Finding the pressure that gives Sn (I4_1/amd) a target basal-plane product of resistivity and mean free path

Here we search for the pressure that brings the basal-plane product of resistivity and mean free path of Sn (I4_1/amd) to 7.64 ×10⁻¹⁶ Ω m² within 0.01 ×10⁻¹⁶ Ω m², using PBEsol in VASP. The available settings are 0, 1, 2 and 3 GPa, and no others can be used for a run.

The first run, at 0 GPa, gives 7.77 ×10⁻¹⁶ Ω m². With the first run at one end of the range giving too high a value, the search can only continue toward the other end. The next step is 2 GPa, which yields 7.69 ×10⁻¹⁶ Ω m². A linear estimate from the last two runs puts the target near 3.3 GPa. We run at 3 GPa, the closest available setting, and get 7.64 ×10⁻¹⁶ Ω m². With this, we are within the tolerance of the target, and no further runs are needed.